Goal: which of 11 crystals of space group P4/mmm has a formation energy of 0.4185 eV/atom, within 0.1000 eV/atom? Formation energy calculated one candidate at a time, with PBEsol in Quantum ESPRESSO.

Mean nearest-neighbour distance of the candidates, from earlier calculations:

```
candidate  mean nearest-neighbour distance (Å)
Mn2ZnNi                                   2.50
CoRuSi2                                   2.43
Ba2ScBiO6                                 2.24
Mn2Co5Pt                                  2.42
Ni3PtGe4                                  2.56
Mn5CdTe                                   2.68
FeNiPt2                                   2.63
SrCaNb2O6                                 2.16
NaSr2AuO4                                 2.19
Ti2GePbO6                                 2.09
NbNi2Rh                                   2.60
```

We pick using a trend seen before in crystals of space group P4/mmm. Those with a larger mean nearest-neighbour distance mostly have a higher formation energy. The trend is not assumed beyond crystals of space group P4/mmm.

First calculation, FeNiPt2: -0.2014 eV/atom.

Under target, so larger mean nearest-neighbour distance next. Candidate Mn5CdTe, mean nearest-neighbour distance 2.68 Å. Result: 0.3836 eV/atom.

This is the one. We stop here.